**Targeting a given band gap within crystals of space group Pnnm**

Target: a band gap of 2.668 eV within 0.040 eV, among 8 crystals of space group Pnnm. Each candidate was calculated individually with HSE06 using VASP. The table below lists the volume per atom of each candidate as known from earlier calculations.

| candidate | volume per atom (Å³) |
|---|---|
| LaAuO2 | 17.1 |
| LaAuSe2 | 28.8 |
| CN | 6.1 |
| Mg2C3 | 12.5 |
| Ba2SO | 27.2 |
| LaAuS2 | 25.7 |
| LaAuTe2 | 35.0 |
| SiN | 12.4 |

Earlier results for crystals of space group Pnnm show that those with a larger volume per atom mostly have a smaller band gap. This trend guided the choice of candidates.

1. For Mg2C3, the first candidate, the calculated band gap is 2.447 eV.
2. To raise the result, a candidate with a smaller volume per atom was selected: SiN, with 12.4 Å³. It gives 2.664 eV.

This crystal is the one sought, and the search ends after two runs.